For Cu3AsS4 (Pmn2_1), the biaxial strain in the (001) plane is sought at which the density amounts to 4.79 g/cm³, with a tolerance of 0.01 g/cm³. Calculations with PBEsol+D3(BJ) in SIESTA serve to find it. The settings open to calculation are restricted to -1.6, -0.8, 0, +0.8 and +1.6 %.

The starting point is 0 %, for which 4.70 g/cm³ is found. The value obtained so far is too low. Since stretching a crystal usually lowers its density, the next run is made at -0.8 %, which gives 4.74 g/cm³. A straight line through the last two runs reaches the target at about -1.80 %. The nearest available setting is -1.6 %, which gives 4.79 g/cm³. The tolerance is thereby met, and no further runs are needed.